Candidates: 11 crystals of two elements. Target electronic permittivity 5.2 ± 0.2. One calculation per candidate, r2SCAN, the unnamed code. Relaxation was done separately, with PBE.

Candidates with their band gap, as calculated before:

| candidate | structure | band gap (eV) |
|---|---|---|
| AlN | wurtzite | 4.7 |
| GaP | wurtzite | 1.6 |
| TlI | rock salt | 2.6 |
| AlSb | zinc blende | 1.5 |
| CaH2 | Pnma | 3.5 |
| Si3N4 | P6_3/m | 4.9 |
| Si3N4 | P31c | 5.3 |
| Ge3N4 | P31c | 2.4 |
| HgSe | P3_221 | 1.5 |
| GaN | wurtzite | 2.1 |
| BN | wurtzite | 5.8 |

Previous results for crystals of two elements: larger band gap, mostly lower electronic permittivity. Used to order the candidates.

Si3N4 (P6_3/m) first. Result 4.0. This is too low, so the next candidate has a smaller band gap: AlN, with 4.7 eV. It gives 4.2. To bring the result up, CaH2 is calculated next, with a smaller band gap of 3.5 eV. It gives 4.1. Against the heuristic: CaH2 is further from the target. Band gap is not all that counts. Continuing. To bring the result up, TlI is calculated next, with a smaller band gap of 2.6 eV. It gives 5.1. This is the crystal sought. Search closed.